Finding the pressure that gives Hf3Ti3C4 (P3m1) a set mean nearest-neighbour distance

For Hf3Ti3C4 (P3m1), the pressure that gives a mean nearest-neighbour distance of 2.1266 Å, within 0.0020 Å, is sought with PBEsol calculations in VASP 6.6.1. The search is limited to runs at 0, 4, 8, 12 and 16 GPa.

Run one: 0 GPa, with 2.1497 Å. So far the result is too high, and pressure usually brings the atoms closer together. The search therefore moves to 4 GPa: 2.1380 Å. A straight line through the last two runs reaches the target at about 7.9 GPa. The nearest available setting, 8 GPa, gives 2.1272 Å. This is within tolerance of the target, 2.1266 Å, and the search ends after three runs.